To find the biaxial strain in the (111) plane for which the volume per atom of CoSi2 (fluorite) equals 12.38 Å³ within 0.02 Å³, we run a series of PBEsol calculations in SIESTA. The choice is restricted to the settings -2.25, -1.5, -0.75 and 0 %, since runs are possible at these values only.

A first calculation at -0.75 % yields 12.48 Å³.

It is well established that stretching a crystal usually gives it more volume. With the current value too high, the sensible next choice is -2.25 %, and it yields 12.27 Å³.

A straight line through the last two runs reaches the target at about -1.46 %. The nearest available setting is -1.5 %, which gives 12.37 Å³.

Since this lies within the tolerance, no further runs are needed.

For reference, every run described above is collected in the following table, in the order it was carried out.

| strain (%) | volume per atom (Å³) |
|---|---|
| -0.75 | 12.48 |
| -2.25 | 12.27 |
| -1.5 | 12.37 |